We want to know at which biaxial strain in the (001) plane the mean nearest-neighbour distance of Ga2O3 (C2/m) comes to 1.8957 Å, allowing 0.0010 Å either way. SevenNet-l3i5 calculations in SevenNet will tell us. In this exercise, calculations are limited to -2, -1, 0, +1 and +2 %.

Starting at 0 %, we obtain 1.8869 Å. So far the value is too low. Since stretching a crystal usually moves its atoms apart, the next run uses +1 %, which gives 1.8910 Å.

A linear estimate based on the last two runs points to about +2.1 %. We take the nearest available setting, +2 %, which gives 1.8954 Å. That meets the target of 1.8957 Å within the tolerance, and the search ends.